To find which of 10 crystals of space group R32 reaches a band gap of 1.89 eV (within 0.10 eV), I ran PBEsol in Quantum ESPRESSO 7.5 on one candidate after another. The structures were relaxed beforehand with PBE, not with the method used for these values.

For each candidate I already had the mean atomic mass, shown in this table.

\begin{tabular}{lr}
\hline
candidate & mean atomic mass (u) \\
\hline
BaAl2SnO6 & 40.60 \\
CaZrAl2O6 & 28.13 \\
Ti2SnPbO6 & 51.76 \\
SrTiAl2O6 & 28.54 \\
BaZrAl2O6 & 37.85 \\
ScIn3O6 & 48.54 \\
LaGa3B4O12 & 29.17 \\
SrZrAl2O6 & 32.88 \\
AlInO3 & 37.96 \\
MgZrAl2O6 & 26.55 \\
\hline
\end{tabular}

I chose the next candidate using a trend from earlier results: for crystals of space group R32, a higher mean atomic mass mostly means a smaller band gap.

The first run, on BaAl2SnO6, gives 0.29 eV.

To bring the value up, SrTiAl2O6 is chosen for its lower mean atomic mass (28.54 u). Result: 1.89 eV.

So this is the crystal I was looking for.